HfSiC2 (R3m): biaxial strain in the (0001) plane needed for a given band gap

Target: band gap of 1.51 eV for HfSiC2 (R3m), within 0.01 eV. Setting to vary: biaxial strain in the (0001) plane. Calculations with SCAN in GPAW. We can compute at -2.4, -1.2, 0, +1.2 and +2.4 % and at no other settings.

Started at 0 %. Result: 1.58 eV. Value too high so far. Direction unknown, so tried -2.4 %. Got 1.45 eV. From a straight line through the last two results: about -1.3 %. Nearest setting, -1.2 %, gives 1.51 eV. The result is within the tolerance. The search is finished after three runs.